Among 12 crystals that contain nitrogen, we look for one with a mean nearest-neighbour distance of 1.921 Å within 0.020 Å. MACE-MPA-0 calculations in MACE handle one candidate after the other.

The table below lists the mean atomic mass of each candidate, which is already known.

\begin{tabular}{lrr}
\hline
candidate & structure & mean atomic mass (u) \\
\hline
Cr4CN3 & Pm-3m & 33 \\
AlGaSbN & P222\_1 & 58 \\
ZrHf2CN2 & I4mm & 81 \\
MgTl2N2 & R-3m & 92 \\
Zr4CN3 & C2/m & 52 \\
ScAl2GaN4 & P-42m & 28 \\
ZnSiN2 & Pna2\_1 & 30 \\
LuAl2N3 & Immm & 45 \\
ZrHf3N2 & Cc & 109 \\
Al5GaN6 & P31m & 24 \\
AlGaPN & Pmc2\_1 & 35 \\
TaN & WC type & 97 \\
\hline
\end{tabular}

The search draws on a trend from earlier results: crystals that contain nitrogen with a higher mean atomic mass mostly have a larger mean nearest-neighbour distance. The search begins with TaN, which gives 2.226 Å. The result exceeds the target. We pick LuAl2N3, with a lower mean atomic mass of 45 u, and obtain 2.067 Å. Too high, so we choose Al5GaN6, whose mean atomic mass is lower at 24 u. Its result is 1.908 Å. That matches the target of 1.921 Å within the tolerance, and the search ends after three runs.